Strain along [0001] under uniaxial stress as a control parameter for the volume per atom of GaInO3 (R32)

This section determines which strain along [0001] under uniaxial stress brings the volume per atom of GaInO3 (R32) to 11.17 Å³ within 0.01 Å³, using PBEsol in VASP. Calculations are available only at -1.5, -0.75, 0, +0.75 and +1.5 %.

The initial run is made at 0 % and gives 11.21 Å³.

It is known that stretching a crystal usually gives it more volume. Given a result that is too high, the search continued with -1.5 %, which gave 11.13 Å³.

From a linear estimate through the last two points, the target lies at about -0.75 %. The next run therefore uses -0.75 % and gives 11.17 Å³.

The result is close enough to 11.17 Å³ to lie within the tolerance, so the search stops here.